This search looked among 15 crystals that contain copper for one with a formation energy of -1.83 eV/atom, within 0.07 eV/atom, calculating one candidate after another with PBEsol in VASP.

The candidates, with their mean nearest-neighbour distance from earlier calculations, were as follows.

```
candidate    structure  mean nearest-neighbour distance (Å)
Al3CuPtRh         P4mm                               2.5859
In2CuAg9Sn4         Cm                               2.8564
Sc2ZnCuSi4       P-4m2                               2.5805
MgCu2WO6            R3                               1.9509
Ti3Ga2Cu3B        Amm2                               2.3740
Cu2PtIr            R3m                               2.5607
TlCu4S3         P4/mmm                               2.4219
VCuO3              R-3                               1.8280
FeCuPt2         P4/mmm                               2.6324
TiCuBi        P6_3/mmc                               2.7410
NiCu              Cmmm                               2.4200
CoCuSO              Cm                               1.9940
CuAu3             Cmmm                               2.7838
Co5CuPt2          P3m1                               2.4884
Sr2CuSO2          Immm                               2.1688
```

The choice was guided by earlier results for crystals that contain copper, in which a larger mean nearest-neighbour distance mostly went with a higher formation energy. The search began with FeCuPt2, which gave -0.15 eV/atom. The result was too high. Next came VCuO3, with a smaller mean nearest-neighbour distance of 1.8280 Å, which gave -1.81 eV/atom. The crystal sought had been found, after two runs.